# Screening films that contain nickel by density of states near the Fermi level

Which of 13 films that contain nickel has a density of states near the Fermi level of 1.2 states/eV per atom, within 0.1 states/eV per atom? I calculate the density of states near the Fermi level with PBEsol in the unnamed plane-wave code, one candidate at a time. The table shows the mean nearest-neighbour distance of the candidates, taken from earlier calculations.

| candidate | crystal structure | film | mean nearest-neighbour distance (Å) |
|---|---|---|---|
| Zn2NiPt(110) | – | 9 Å, Ni at the surface | 2.51 |
| Sc5NiAg4(110) | P4/mmm | 6.9 Å | 2.77 |
| Ni2B(100) | I4/mcm | 7.4 Å | 2.00 |
| MnFe2Ni9(0001) | P-3m1 | 6.1 Å | 2.44 |
| Mn2Ni5W3(110) | – | 9 Å, Mn at the surface | 2.52 |
| NiB(001) | Cmcm | 10.4 Å | 1.93 |
| Fe3CoNi3(100) | Imm2 | 6.2 Å | 2.38 |
| Al3CoNi2(10-10) | P-3m1 | 14.0 Å | 2.41 |
| NbNi4P2(001) | P4_2/mnm | 8.8 Å | 2.25 |
| CoNiPd2(110) | Pmm2 | 8.5 Å | 2.47 |
| NiRu(110) | P4/mmm | 10.9 Å | 2.50 |
| Co3Ni5Ir2Si20(11-20) | – | 9 Å, Ir at the surface | 2.30 |
| MgNi2P(100) | Pnma | 12.8 Å | 2.30 |

For films that contain nickel, earlier results suggest that the density of states near the Fermi level is mostly higher where the mean nearest-neighbour distance is larger. I let this guide the search. I start with NiRu(110), whose density of states near the Fermi level comes out as 1.5 states/eV per atom. That is too high, so I turn to a crystal with a smaller mean nearest-neighbour distance: Co3Ni5Ir2Si20(11-20), whose mean nearest-neighbour distance is 2.30 Å. It gives 0.3 states/eV per atom. If I draw a straight line through the last two results, the target falls at a mean nearest-neighbour distance of about 2.45 Å. The closest remaining candidate is MnFe2Ni9(0001), at 2.44 Å, and it yields 1.0 states/eV per atom. Fitting a straight line through the two latest results, I estimate a mean nearest-neighbour distance of about 2.48 Å. No remaining crystal is closer than CoNiPd2(110), with 2.47 Å, which gives 1.2 states/eV per atom. With this crystal I have found the one with 1.2 states/eV per atom, after four runs in all.